## Finding the biaxial strain in the (001) plane that gives CrCo2CuO4 (C2/m) its target volume per atom

The question for CrCo2CuO4 (C2/m) is at which biaxial strain in the (001) plane its volume per atom reaches 9.84 Å³, within 0.01 Å³. We answer it with PBEsol calculations in VASP 6.6.1. We can run the calculations at -1, -0.5, 0, +0.5 and +1 % and at no other settings.

Our first run is at 0 %. It comes out at 9.95 Å³.

So far the result is too high. We know that stretching a crystal usually gives it more volume, so that points to -0.5 % as the next setting. It gives 9.90 Å³.

The straight line through the two most recent runs hits the target around -1.10 %. At -1 %, the nearest available setting, we get 9.85 Å³.

That result is within the tolerance, which wraps up the search after three runs.